Among 12 crystals that contain sulfur, we searched for one with a density of 9.42 g/cm³, within 0.30 g/cm³, calculating one candidate at a time with VASP at the r2SCAN level.

The table below gives the known mean atomic mass for all candidates.

| candidate | mean atomic mass (u) |
|---|---|
| MgS (zinc blende) | 28.18 |
| PbS2 (rutile) | 90.44 |
| Si2S (P6_3/mmc) | 29.41 |
| AsS2 (cubic Laves) | 46.35 |
| SiS2 (I-42d) | 30.74 |
| RuS3 (Cu3Au type) | 49.31 |
| GeS (Pnma) | 52.34 |
| MoS2 (P6_3/mmc) | 53.36 |
| Na3SF (Pm-3m) | 24.01 |
| WS (rock salt) | 107.95 |
| SiS2 (Ibam) | 30.74 |
| Co3SbS4 (I-42m) | 53.35 |

Among crystals that contain sulfur, a higher mean atomic mass has mostly gone with a higher density in earlier results, and the choice of candidates is guided by this.

For the first candidate, AsS2, the calculation gives 4.29 g/cm³. Being too low, this led us to a candidate with a higher mean atomic mass, namely WS (107.95 u), for which the calculation gives 11.06 g/cm³. On a linear estimate, the target should be met at a mean atomic mass near 93.03 u. PbS2, with a mean atomic mass of 90.44 u, is the nearest of the remaining crystals and gives 5.62 g/cm³. The search therefore concludes without finding a suitable crystal. According to the guiding rule and the values obtained so far, the mean atomic mass of the wanted crystal should lie between 90.44 u and 107.95 u, but every untried candidate lies outside this window. The nearest value, 11.06 g/cm³, was found for WS.